For MoSiC2 (P-4m2) we set out to find the biaxial strain in the (001) plane at which its Fermi velocity reaches 4.053 ×10⁵ m/s, within 0.005 ×10⁵ m/s, by calculation with LDA in SIESTA. Only the settings 0, +1, +2 and +3 % were available for runs, and no values between them have been computed.

At +2 %, the first calculation returned 4.024 ×10⁵ m/s. The result lay too low. To learn which way to move, we ran a second calculation at +1 %, giving 3.991 ×10⁵ m/s. Following a straight line through the previous two results, we expected to meet the target at about +2.9 %. The closest available setting, +3 %, gave 4.053 ×10⁵ m/s. That is close enough to the target of 4.053 ×10⁵ m/s, and no further runs were needed.